Task: among 14 sheets that contain tin, find one with a work function of 5.416 eV (tolerance 0.040 eV). Method: LDA, in GPAW, one candidate per run. For each candidate, the mean nearest-neighbour distance is already available from earlier calculations:

<table>
<tr><th>candidate</th><th>mean nearest-neighbour distance (Å)</th></tr>
<tr><td>NbSnS4</td><td>2.47</td></tr>
<tr><td>TiSnSe4</td><td>2.56</td></tr>
<tr><td>SnTeSe</td><td>2.77</td></tr>
<tr><td>ZrSnSe2S2</td><td>2.59</td></tr>
<tr><td>ZrHfSn2Se8</td><td>2.65</td></tr>
<tr><td>TiSnSe2S2</td><td>2.48</td></tr>
<tr><td>In2SnTe4</td><td>2.92</td></tr>
<tr><td>SnTe2</td><td>2.91</td></tr>
<tr><td>Zr2PtSnTe8</td><td>2.75</td></tr>
<tr><td>CrSnTe3</td><td>2.70</td></tr>
<tr><td>VPtSn2S8</td><td>2.37</td></tr>
<tr><td>ZrSn2Te6</td><td>2.87</td></tr>
<tr><td>HfSnSe4</td><td>2.65</td></tr>
<tr><td>VSnS4</td><td>2.37</td></tr>
</table>

Among sheets that contain tin, a larger mean nearest-neighbour distance has mostly gone with a smaller work function in earlier results. The choice of candidate follows this trend.

1. The first candidate is SnTe2. Its work function: 5.186 eV.
2. Below the target, so the choice moves to a smaller mean nearest-neighbour distance. SnTeSe (2.77 Å) gives 5.476 eV.
3. The result exceeds the target. Next: ZrSn2Te6, whose mean nearest-neighbour distance is larger (2.87 Å). Result: 5.321 eV.

After three runs, the search ends without a match. The results and the search rule place the required mean nearest-neighbour distance between 2.77 Å and 2.87 Å, and none of the untried candidates falls in that range. The nearest value obtained is SnTeSe's, 5.476 eV.